Matching a required minimum direct gap among crystals that contain gallium

Among 15 crystals that contain gallium, one with a minimum direct gap of 0.500 eV to within 0.060 eV is sought. Each candidate in turn is calculated with PBEsol in Quantum ESPRESSO 7.5.

The table below lists the mean nearest-neighbour distance of each candidate, taken from calculations made earlier.

```
candidate  structure  mean nearest-neighbour distance (Å)
AlGa3P4        I-42m                                 2.36
Ga3AlAs4       P-43m                                 2.45
GaInB2N4          Cm                                 1.70
Al2GaInP4       Amm2                                 2.38
ScGa2InN4       P2/m                                 2.15
ScAlGaN3          Cm                                 1.93
GaInCu2O4       R-3m                                 1.90
AlGaSbP          R3m                                 2.44
Al2GaInP4      I-42m                                 2.38
Ga7AsP6          R3m                                 2.36
GaAlAs2        I-42d                                 2.46
Ga3InN4           Cm                                 1.97
ScGaCu2O4      P-3m1                                 1.88
Al2GaSb2P       Imm2                                 2.47
YGa7P8          P3m1                                 2.38
```

Previous results for crystals that contain gallium show mean nearest-neighbour distance and minimum direct gap mostly moving in opposite directions, those with a larger mean nearest-neighbour distance having a smaller minimum direct gap. This guides the selection.

1. The first candidate is ScGaCu2O4, whose minimum direct gap comes out as 1.567 eV.
2. To bring the value down, a crystal with a larger mean nearest-neighbour distance is needed. AlGa3P4, with 2.36 Å, gives 1.504 eV.
3. Too high a result calls for a larger mean nearest-neighbour distance. The choice falls on GaAlAs2, whose mean nearest-neighbour distance is 2.46 Å, and it gives 1.164 eV.
4. This is too high, so a crystal with a larger mean nearest-neighbour distance comes next: Al2GaSb2P, with a mean nearest-neighbour distance of 2.47 Å. It gives 0.512 eV.

The result agrees with 0.500 eV within the tolerance, which identifies this crystal as the one sought.